## The volume per atom of crystals of space group P-6m2: looking for a match

Among 13 crystals of space group P-6m2, we are looking for one whose volume per atom is 18.572 Å³, to within 0.300 Å³. Each candidate is calculated in turn with PBE+D3(BJ) in VASP. Here is the mean atomic mass of each candidate, known before the search begins.

```
candidate	mean atomic mass (u)
ZrReS4	67.6
Zr2SeS3	59.6
TaNbTe2Se2	114.5
VMnS4	39.0
VAlS4	34.4
TaSbAs2F2	81.8
NbSbP2Br2	72.7
W3MoSe4S4	91.0
CdHgPF	90.7
VSbAs2Cl2	65.6
GaTlSe2	108.0
AlAsTe2Se2	85.8
ScNbP2Cl2	45.1
```

Among crystals of space group P-6m2, a higher mean atomic mass usually goes with a larger volume per atom, according to earlier results. This helps us decide which candidate to try next.

Starting with Zr2SeS3, we find a volume per atom of 22.283 Å³. The value lies above the target, so we turn to VAlS4, whose mean atomic mass of 34.4 u is lower. It comes out at 16.926 Å³. Joining the last two results with a straight line points to a mean atomic mass of about 42.1 u. Among the remaining crystals, ScNbP2Cl2 is closest with 45.1 u. It yields 18.841 Å³. With that, this crystal meets the target of 18.572 Å³, and no further candidates need checking.